## Looking through films that contain calcium for a given density of states near the Fermi level

The question is which of 15 films that contain calcium has a density of states near the Fermi level of 0.61 states/eV per atom, within 0.03 states/eV per atom. The density of states near the Fermi level is calculated for one candidate at a time with r2SCAN in VASP.

Below, the candidates are listed with their mean nearest-neighbour distance, taken from earlier calculations.

```
candidate	crystal structure	film	mean nearest-neighbour distance (Å)
CaHg(110)	CsCl type	7.9 Å	3.21
CaPd2Ge2(100)	I4/mmm	8.5 Å	2.58
Ca2GeSn(010)	Amm2	9.3 Å	2.90
Ca3Au(010)	Pnma	14.6 Å	3.00
CaSiGe(11-20)	R3m	11.7 Å	2.61
Ca2N(11-20)	R-3m	5.3 Å	2.25
SrCa3(111)	Cu3Au type	6.4 Å	3.86
CaAs(10-10)	P-62m	11.3 Å	2.80
CaN2(100)	I4/mmm	7.1 Å	1.62
CaBi2(001)	Cmcm	6.8 Å	3.24
CaIn2(11-20)	P6_3/mmc	4.9 Å	3.03
SrCaN(110)	P2/m	9.5 Å	2.41
CaSi2(11-20)	R-3m	9.5 Å	2.57
CaAg(100)	Cmcm	8.2 Å	2.95
CaCdPb(10-10)	P-62m	20.0 Å	3.09
```

The choice is guided by earlier results for films that contain calcium. In these, crystals with a larger mean nearest-neighbour distance mostly also have a higher density of states near the Fermi level.

Starting with Ca2GeSn(010), the density of states near the Fermi level is 0.55 states/eV per atom. The result is below the target. I turn to a crystal with a larger mean nearest-neighbour distance, CaIn2(11-20) (3.03 Å), which gives 0.64 states/eV per atom. This is the crystal that was looked for, so the search ends here.